Among 11 crystals that contain chlorine, a crystal is sought whose volume per atom equals 41.2 Å³ to within 0.8 Å³. Candidates are calculated one after the other with PBEsol in Quantum ESPRESSO.

The table below lists the candidates together with their mean atomic masses, which are already known.

\begin{tabular}{lr}
\hline
candidate & mean atomic mass (u) \\
\hline
BaSnPCl (R3m) & 80.6 \\
Na3LiCl4 (P-43m) & 27.2 \\
Li4H3Cl (Pm-3m) & 8.3 \\
RbK2ScCl6 (Fm-3m) & 42.1 \\
Ba4Cl5F3 (P-43m) & 65.3 \\
CsRbGe2Cl6 (P4/mmm) & 57.6 \\
Pt2NCl (P-4m2) & 109.9 \\
CsPbIBrCl (Pmmm) & 116.5 \\
Li6NCl3 (P-3m1) & 16.2 \\
Li5AgCl6 (P-3m1) & 29.6 \\
Ba2TlPCl2 (P-6m2) & 96.8 \\
\hline
\end{tabular}

For crystals that contain chlorine, earlier results indicate that the volume per atom is mostly larger where the mean atomic mass is higher. The choice of the next candidate follows this.

The first candidate is Ba2TlPCl2, whose volume per atom comes out as 33.5 Å³.

The result lies below the target. Moving to a higher mean atomic mass, the next candidate is CsPbIBrCl, at 116.5 u, and it gives 41.4 Å³.

This crystal is the one looked for, and no further candidates need to be examined.